For Au (fcc), the pressure is varied until the mean nearest-neighbour distance reaches 2.9143 Å within 0.0020 Å. All runs use PBE in CP2K. The set of permitted settings is limited to 0, 1.5, 3, 4.5 and 6 GPa.

The initial run is made at 0 GPa and gives 2.9337 Å. It is known that pressure usually brings the atoms closer together. As the value so far is too high, 3 GPa is the appropriate next setting. It yields 2.9152 Å. This is within the tolerance of the target, and the search ends after two runs.